We seek the biaxial strain in its plane at which Sb2Te3 (single layer) has an electron affinity of 4.46 eV. A deviation of 0.02 eV is accepted. The electron affinity is calculated with PBE, using VASP 6.6.1. The choice of setting is limited. A run can be made at -0.5, 0, +0.5 and +1 % only.

A first calculation at 0 % yields 4.35 eV. So far the value is too low. To learn which way to go, we calculate at +1 % as well. This gives 4.51 eV. A linear estimate from the last two results points to about +0.69 %. We take the closest setting, +0.5 %, and obtain 4.43 eV. No available setting meets the target. The results for +0.5 % and +1 % enclose 4.46 eV, yet both fall outside the tolerance. Of these, +0.5 % comes nearest, with 4.43 eV. Linear interpolation places the target at about +0.69 %.